Task: find the biaxial strain in the (110) plane at which InSb (zinc blende) has a mean nearest-neighbour distance of 2.800 Å (tolerance 0.001 Å). Method: LDA+SOC, in the unnamed code. Only the settings -1, 0, +1 and +2 % are available for calculation.

The first run is at 0 % and gives 2.793 Å. It is known that stretching a crystal usually moves its atoms apart. With the value too low, the search moves to +2 %, which gives 2.807 Å. The last two runs, joined by a straight line, put the target near +1.0 %. Run at +1 %, the closest available: 2.800 Å. The target is 2.800 Å, and this result is within the tolerance. Total: three runs.